**Finding a crystal with a chosen band gap among crystals that contain gallium**

Which of 8 crystals that contain gallium has a band gap of 2.6 eV, to within 0.1 eV? We calculate the band gap for one candidate at a time, using PBE in SIESTA. Before these calculations, the structures were relaxed with PBEsol, a different method. The table below gives the mean atomic mass of each candidate, which is known in advance.

| candidate | mean atomic mass (u) |
|---|---|
| Ga2SiGeO7 (Cm) | 32.01 |
| MnGaNi2 (Heusler) | 60.51 |
| Ga6CuRu (P-6m2) | 72.87 |
| GaAlN2 (Pm) | 31.18 |
| GaAs (wurtzite) | 72.32 |
| Al5GaAs6 (Pm) | 54.51 |
| GaIn2P3 (I-4m2) | 65.38 |
| Al2GaInN4 (P3m1) | 36.82 |

Earlier results for crystals that contain gallium show that mean atomic mass and band gap mostly move in opposite directions, so that a higher mean atomic mass tends to go with a smaller value of band gap. We use this to guide the choice among the candidates.

1. We start with GaIn2P3, for which the calculation gives 1.0 eV.
2. The value lies below the target, so the next candidate should have a lower mean atomic mass. We take Ga2SiGeO7, with 32.01 u, and obtain 3.0 eV.
3. From a linear estimate through the last two results, the target should lie at a mean atomic mass near 38.68 u. Of the candidates still open, Al2GaInN4 at 36.82 u is nearest. It gives 1.1 eV.

We now check whether any candidate remains worth computing. The results collected so far, interpreted through the rule that guided the search, indicate that the wanted crystal has a mean atomic mass between 32.01 u and 36.82 u. Among the untried candidates there is none with a mean atomic mass in that range, so the search for 2.6 eV ends here after three runs. The closest value we reached was 3.0 eV, belonging to Ga2SiGeO7.